Using LDA in CP2K 2026.2, we calculate the effective electron mass of 12 crystals that contain scandium, one at a time, until we find one at 0.30 mₑ within 0.03 mₑ. The atomic positions and cell shapes were relaxed in advance, using PBE. For each candidate, the band gap is already known from earlier calculations. The values are collected in the following table.

| candidate | band gap (eV) |
|---|---|
| ScBi3O6 (R3) | 2.118 |
| ScAl3In4N8 (Cm) | 0.993 |
| Sc2ZnO4 (spinel) | 2.830 |
| Sc2AlN3 (C2/m) | 0.323 |
| ScGa3O6 (R3) | 2.864 |
| YScInN3 (P3m1) | 1.077 |
| ScAlBi2O6 (R3) | 2.892 |
| YSc2In2N5 (Imm2) | 0.868 |
| Y2Sc2AlIn3N8 (P2) | 1.044 |
| Sc4AlInN6 (C2) | 0.963 |
| ScInCdO4 (R3m) | 1.065 |
| Y2ScInN4 (Cm) | 0.868 |

Earlier results for crystals that contain scandium show that those with a larger band gap mostly have a larger effective electron mass as well. We use this to guide the choice among the candidates. Our first calculation is for YScInN3, with a result of 0.46 mₑ. The value lies above the target, so we turn to Sc2AlN3, whose band gap of 0.323 eV is smaller. It comes out at 0.28 mₑ. This crystal matches the target of 0.30 mₑ, so the search ends after two runs.